Finding a crystal with a given elastic constant C11 among crystals that contain niobium

Here is a search problem. Which of these 8 crystals that contain niobium has an elastic constant C11 of 292 GPa to within 10 GPa? We answer it with UPET at the PET-MAD-S 1.6 level, one candidate after another. Earlier calculations give the mean nearest-neighbour distance for each candidate, as listed here.

| candidate | structure | mean nearest-neighbour distance (Å) |
|---|---|---|
| HfTa2NbC4 | I4/mmm | 2.2471 |
| NbZn | P4/mmm | 2.8132 |
| NbMoCN | P3m1 | 2.1874 |
| Hf2Nb3N5 | R-3m | 2.2059 |
| TaNb2Ru9 | P4/mmm | 2.7372 |
| TiNb2CN2 | I4/mmm | 2.1321 |
| NbS | NiAs type | 2.5298 |
| HfNbCN | P4/mmm | 2.2468 |

Among crystals that contain niobium, a larger mean nearest-neighbour distance has mostly gone with a lower elastic constant C11 in earlier results, which tells us where to look.

1. Our first calculation is for HfTa2NbC4, and it gives an elastic constant C11 of 605 GPa.
2. That's above the target. Next is NbZn, whose mean nearest-neighbour distance is larger at 2.8132 Å, and it gives 216 GPa.
3. The last two results define a straight line that meets the target at a mean nearest-neighbour distance of around 2.7026 Å. The nearest remaining crystal is TaNb2Ru9 (2.7372 Å), which gives 291 GPa.

This crystal meets the target, and we have found it after three runs.